Which of the crystals of the CsCl type has the wanted lattice parameter a?

This example searches among 9 crystals of the CsCl type. The goal is a lattice parameter a of 3.06 Å, within 0.02 Å. Each run calculates one candidate with r2SCAN+rVV10 in the unnamed code. The table lists the known mean atomic mass of each candidate.

```
candidate  mean atomic mass (u)
YCu                          76
GdRh                        130
RhAl                         65
AuZn                        131
TiOs                        119
TlI                         166
RuAl                         64
HfCo                        119
HfOs                        184
```

For crystals of the CsCl type, earlier results link the two properties: a higher mean atomic mass mostly comes with a larger lattice parameter a. This tells us which candidate to try. We start with AuZn. The result is 3.13 Å. The value is above the target. The next candidate should have a lower mean atomic mass. We take TiOs, whose mean atomic mass is 119 u. The result is 3.07 Å. This is the crystal sought. We found it after two runs.